It is to be found which of 10 crystals of space group C2/m reaches a mean nearest-neighbour distance of 2.722 Å to within 0.030 Å. For this, PET-OMat-S calculations in UPET are run on one candidate at a time. Known values of the mean atomic mass are available for every candidate, as listed here.

```
candidate,mean atomic mass (u)
ScTaPb2S6,83.27
Nb6C5,56.14
Co2Ni3Si10,38.32
Fe2SeS,55.68
TiW2,138.52
Hg4Te2SeS,146.07
TiNb4CN4,48.75
Au5Pt,196.66
ZrTa2CrW2,145.47
Ca2ZrPtO6,46.25
```

In choosing candidates, use is made of earlier results for crystals of space group C2/m, in which a larger mean nearest-neighbour distance was mostly found where the mean atomic mass was higher.

A first calculation was made for Ca2ZrPtO6, giving 2.124 Å.

Since the result was too low, Hg4Te2SeS was chosen next for its higher mean atomic mass of 146.07 u. A value of 2.896 Å was obtained.

Drawing a straight line through the last two results gives a mean atomic mass of about 123.57 u for the target. Among those left, TiW2 (138.52 u) is nearest, and it yielded 2.711 Å.

This crystal is therefore taken to be the one sought, and the search is concluded after three runs.